Finding the biaxial strain in the (0001) plane that gives SiSn3 (P3m1) a chosen density

At which biaxial strain in the (0001) plane does the density of SiSn3 (P3m1) reach 5.147 g/cm³, to within 0.007 g/cm³? Calculations with SevenNet-0 in SevenNet answer the question. The available runs cover -3, -2, -1 and 0 % and nothing in between.

Starting from 0 %, the calculation gives 5.013 g/cm³. So far the result is too low, and stretching a crystal usually lowers its density. That points the search toward -1 %, where the value becomes 5.062 g/cm³. A straight line through the last two runs reaches the target at about -2.7 %. The nearest available setting is -3 %, which gives 5.150 g/cm³. The value meets the target of 5.147 g/cm³ within the tolerance. The search is complete after three runs.

Listed below, in order of execution, are the runs that the text has just walked through.

```
strain (%)  density (g/cm³)
0                     5.013
-1                    5.062
-3                    5.150
```